One at a time, candidates from 12 crystals that contain cadmium are calculated with MACE-MPA-0 in MACE, until one shows a bulk modulus of 112.49 GPa within 4.00 GPa.

Earlier calculations give the formation energy of each candidate, as listed below.

```
candidate,formation energy (eV/atom)
Zn2CdCu2O5 (R3m),-1.0132
ZnInCdPt (P4mm),-0.1742
BeCdSeS (P3m1),-0.5821
Zn3CdSi2Ge2O12 (P1),-1.8259
MgZnCd2Se4 (P222_1),-0.8062
Zn2CdTe2S (Cm),-0.5438
Zr4AlCdC2 (P-6m2),-0.6416
Zn3CdSn2O8 (Pm),-1.5671
Cd2PbS3 (P-3m1),-0.5102
Cd6Sb3As (R-3m),0.0921
MgZnCd2O4 (Cmc2_1),-1.6469
MgZn2CdGe2O8 (Imm2),-1.7870
```

In earlier results for crystals that contain cadmium, formation energy and bulk modulus have mostly moved in opposite directions, a higher formation energy going with a lower bulk modulus. This helps decide which candidate to try.

Starting with MgZn2CdGe2O8, the bulk modulus comes out at 142.19 GPa. Too high, so Zn3CdSn2O8 is tried next, with a higher formation energy of -1.5671 eV/atom. Its result is 132.29 GPa. Joining the last two results with a straight line points to a formation energy of roughly -1.1273 eV/atom. Of those left, Zn2CdCu2O5, at -1.0132 eV/atom, is nearest. It gives 112.65 GPa. Since the value is within the tolerance, this crystal is the answer, and no further crystals need to be checked.